Finding a crystal with a set mean nearest-neighbour distance among crystals of four elements

Which of 13 crystals of four elements has a mean nearest-neighbour distance of 2.387 Å, within 0.030 Å? We calculate the mean nearest-neighbour distance one candidate at a time with PET-MAD-S 1.6+D3(BJ) in UPET 0.3.1. The table below gives the known mean atomic mass of every candidate.

```
candidate           mean atomic mass (u)
Y2Ti2S2O5 (I4/mmm)                  38.0
Hf2TiSe3S3 (Cm)                     82.0
Ga2Te2ICl (P2/m)                    92.8
Zn4HgSe2S3 (R3m)                    71.6
Sc2TiPbO6 (R32)                     44.1
Ga2In3As4P (Imm2)                   81.5
Al3GaIn2N6 (P31c)                   38.7
Bi2S2BrCl (Pmn2_1)                  99.6
BiSb3Te3S3 (Cm)                    105.3
Ga5InAsP5 (P3m1)                    57.8
AlGa4Sb3P2 (Cm)                     73.3
ScAl2BiO6 (R3)                      40.4
AgBiCl2O (Cmcm)                     80.7
```

For crystals of four elements, earlier results show that the mean nearest-neighbour distance is mostly larger where the mean atomic mass is higher. We let this guide the search.

We start with Ga2In3As4P. Its mean nearest-neighbour distance comes out as 2.521 Å. The value is above the target. A lower mean atomic mass is therefore sought, and Zn4HgSe2S3 (71.6 u) is calculated next, giving 2.366 Å. This crystal meets the target, and the search ends after two runs.